Using GPAW with HSE06@PBE, we looked for the pressure at which Sr2AlBiO6 (Fm-3m) attains a minimum direct gap of 2.501 eV, accepting results within 0.030 eV. Before the calculations reported here, each structure was relaxed with r2SCAN. Runs are available at 0, 3, 6 and 9 GPa and at no other settings.

At 0 GPa, the starting point, the result is 1.937 eV. Because the first run was already at a limit of the range and came out too low, the remaining choices all fall on one side. 3 GPa was next in line and produced 2.137 eV. Following a straight line through the two most recent runs, we expect the target around 8.5 GPa. At 9 GPa, the nearest available setting, we obtain 2.512 eV. That result lies within the tolerance, and no further runs were needed. The search took three runs in total.